The target was a density of 5.637 g/cm³, within 0.007 g/cm³, for WMoO6 (P4cc), to be reached by choosing the biaxial strain in the (100) plane. The calculations were done with PBE in CP2K 2026.2. The calculations could be set up only at the following settings: -1.5, -1, -0.5 and 0 %.

A first run was made at 0 %, giving 5.588 g/cm³. The last value was too low. The next setting, -1 %, was taken from the side indicated by the fact that stretching a crystal usually lowers its density, and the run gave 5.684 g/cm³. A linear estimate from the last two runs put the target at about -0.51 %, so the next run was at -0.5 %, the closest setting available. It gave 5.638 g/cm³. That value was close enough to 5.637 g/cm³, and the search stopped there, having taken three runs.